Finding the thickness of a film with (010) faces that gives TaVO5 (P2_1/m) a chosen surface energy

Here we look for the thickness of a film with (010) faces at which the surface energy of TaVO5 (P2_1/m) equals 0.713 J/m², within 0.009 J/m², based on PBEsol calculations in VASP 6.6.1. Runs are available only at the following settings: 3.7, 5.6, 7.4 and 9.3 Å.

A first run at 3.7 Å yields 0.533 J/m².

The search started at one end of the range of settings. That first value was too low, so the search has to head the other way. Trying 5.6 Å gives 0.566 J/m².

That moved in the right direction, though not far enough. The next run, at 7.4 Å, gives 0.568 J/m².

Going the same way a bit further, the run at 9.3 Å gives 0.718 J/m².

That is within the tolerance, so the search ends here.